**Choice of the biaxial strain in the (001) plane for a wanted strain normal to the plane in C (diamond)**

The task is set for C (diamond). At which biaxial strain in the (001) plane does its strain normal to the plane come to -0.27 %, within 0.05 %? Calculations with PBEsol in GPAW 26.7.0 are used to answer this. Only the settings -2, -1, +1 and +2 % are available for runs.

The search is started at -2 %. The result is 0.54 %.

+1 % is chosen next. The reason is that the current value is too high and a crystal that is stretched in a plane usually gets thinner across it. The run at +1 % gives -0.26 %.

This lies within the tolerance of the target. The search is finished after two runs.